### A search among crystals that contain sulfur for a given density: progress report

The question is which of 11 crystals that contain sulfur has a density of 5.995 g/cm³, within 0.100 g/cm³. We calculate the density with PET-OMat-S in UPET, one candidate at a time.

The candidates and their known mean atomic mass are listed in the table.

| candidate | structure | mean atomic mass (u) |
|---|---|---|
| CdPb2SeS2 | P-3m1 | 111.7 |
| SrPtS2O | Cmcm | 72.6 |
| Cd2SnTeS2 | Imm2 | 89.2 |
| Li2TiNiS4 | P2/m | 31.1 |
| PtS2 | Fd-3m | 86.4 |
| HfSn3S8 | I-42m | 65.9 |
| V3S2 | R32 | 43.4 |
| Rb2Li2SeS | P4mm | 49.3 |
| SnPb2S3 | P-3m1 | 104.9 |
| CdCuS2 | P3m1 | 60.0 |
| CaGa2S4 | Cccm | 44.0 |

We let earlier results guide the search. For crystals that contain sulfur, those with a higher mean atomic mass have mostly shown a higher density.

1. A first run for CaGa2S4 yields 3.222 g/cm³.
2. The result is below the target, which points to a crystal with a higher mean atomic mass. Next is Cd2SnTeS2 (89.2 u), giving 5.971 g/cm³.

This is within the tolerance, so this crystal is the one sought.